Here the question is which of 11 crystals that contain lanthanum reaches a maximum zone-centre phonon frequency without LO shift of 726 cm⁻¹, within 20 cm⁻¹. The candidates are calculated with SevenNet-l3i5 in SevenNet 0.13.0, one at a time.

We begin with what is already known. Earlier calculations provide the volume per atom for every candidate, and these values are collected here.

| candidate | structure | volume per atom (Å³) |
|---|---|---|
| La6ZnGeC2 | P4/mmm | 28.02 |
| LaYAl2O6 | I-42m | 10.77 |
| CsLaIrO4 | I4mm | 15.49 |
| CaLaPd4As4 | C2/m | 19.73 |
| KLaTiO4 | I4mm | 13.86 |
| La2MnFeO6 | P4/mmm | 12.32 |
| La5YO9 | P3m1 | 16.17 |
| LaTa2CuO7 | I-4m2 | 13.64 |
| LaLuY2O6 | I-42m | 15.04 |
| RbLaHf2O6 | P4/mmm | 14.20 |
| La2YAlO6 | Pm | 17.22 |

Since earlier results for crystals that contain lanthanum show that a larger volume per atom mostly goes with a lower maximum zone-centre phonon frequency without LO shift, we can use the volume per atom to guide the choice. First we calculate LaTa2CuO7 and obtain 817 cm⁻¹. Too high. La5YO9, with a larger volume per atom of 16.17 Å³, comes next. It yields 554 cm⁻¹. A straight line through the last two results puts the target at a volume per atom of about 14.52 Å³. Of the remaining candidates, RbLaHf2O6 comes nearest, with 14.20 Å³, and gives 742 cm⁻¹. This crystal therefore meets the target, and the search stops after three runs.